The question addressed here is what biaxial strain in the (100) plane gives ZrTiPb2O6 (I4mm) an in-plane stress of 3.49 GPa, to within 0.40 GPa. Each step is a calculation with PET-OMAD-S, carried out in UPET 0.3.1. The available settings are limited to -2, -1, +1 and +2 %.

Starting at -1 %, the value obtained is -2.08 GPa.

The value so far is too low. Since more stretching needs more tensile stress, the next run used +2 %, which gave 3.62 GPa. This is within the tolerance of the target, so the search ends here.